Goal: a formation energy of −2.639 eV/atom, within 0.100 eV/atom, among 11 crystals of 5 elements. One candidate per run, calculated with r2SCAN in VASP. The volume per atom of every candidate is known from earlier calculations and is listed below.

```
candidate       structure  volume per atom (Å³)
CsRbAgSbCl6         F-43m                30.232
Al2In4SbAs3P2          P1                26.477
Ba4ZrHf2TiO12      P4/mmm                14.117
Cs3KTi2Ag4Te8        Amm2                35.851
CdHgPbTe2Se            Cm                33.797
Cu2HgGeTeS3            Cm                21.934
KZnCO3F             P-6m2                12.453
Al3Ga3As2PN3         P31m                16.200
ZrHfSiGeO8          I-4m2                11.250
Cd3Pb9Te6Se4S2       C2/m                29.913
HfSiGeSnO8            I-4                 9.999
```

The choice is guided by earlier results for crystals of 5 elements: a larger volume per atom there mostly comes with a higher formation energy.

CdHgPbTe2Se comes first and gives −0.410 eV/atom. Too high. A candidate with a smaller volume per atom is next, Al3Ga3As2PN3 (16.200 Å³), which gives −0.415 eV/atom. Next, with a smaller volume per atom: HfSiGeSnO8 (9.999 Å³), giving −2.594 eV/atom. This crystal is the one sought, and the search ends.